## A target electron affinity among films that contain arsenic

Among 10 films that contain arsenic, I looked for one with an electron affinity of 4.373 eV, give or take 0.050 eV. Each candidate was calculated separately with PBE+D3 in SIESTA. The atomic positions and cells were relaxed with PBE first, and the calculations here were run on those structures.

Here is the band gap for each candidate, taken from earlier calculations:

```
candidate           crystal structure    film  band gap (eV)
AlInAs2(11-20)                    R3m   4.2 Å           1.86
Mg2As2O7(110)                    C2/m  15.5 Å           3.14
AlGaInAs3(010)                     Cm   4.2 Å           1.86
AlGa3Sb2As2(11-20)               P3m1   6.3 Å           0.54
Ga5As3P2(11-20)                   R3m   6.0 Å           0.43
Al2AsP(11-20)                     R3m   9.9 Å           0.89
Al5As4P(11-20)                    R3m   8.0 Å           1.22
Al3As2P(11-20)                   P3m1   6.0 Å           0.31
Al2In3SbAs4(11-20)                R3m   8.6 Å           1.09
Na2LiGaAs2(110)                  Cmce   4.6 Å           0.86
```

Earlier results for films that contain arsenic show that a larger band gap mostly goes with a smaller electron affinity, so that's a useful guide for picking the next candidate.

I started with AlGaInAs3(010), which gives 3.400 eV. The value falls short, so the search moves to a smaller band gap. AlGa3Sb2As2(11-20), with 0.54 eV, comes out at 4.376 eV. It's within the tolerance, so this is the one. Total: two runs.